### The share of Te replaced by Se that gives TaCu3Te4 (P-43m) a chosen formation energy

For TaCu3Te4 (P-43m), the formation energy depends on share of Te replaced by Se. The aim is a value of −0.450 eV/atom, within 0.010 eV/atom. The calculations are done with PBEsol in GPAW 26.7.0. The settings at which a calculation may be performed are restricted to 0, 25, 50, 75 and 100 %.

Start at 25 %. The result is −0.290 eV/atom.

Too high so far. One point cannot show the trend. The next run is at 50 %, and it gives −0.353 eV/atom.

A linear estimate from the last two runs points to about 88 %. The run at 100 % is the nearest possible. Its value is −0.480 eV/atom.

The results at 50 % and 100 % bracket the target. A run at 75 % lies in between. It gives −0.418 eV/atom.

Result: no setting fits. The neighbours 75 % and 100 % straddle the target of −0.450 eV/atom. Both miss it by more than the tolerance. The closer value is −0.480 eV/atom, for 100 %. A straight line between the two results reaches the target at about 88 %.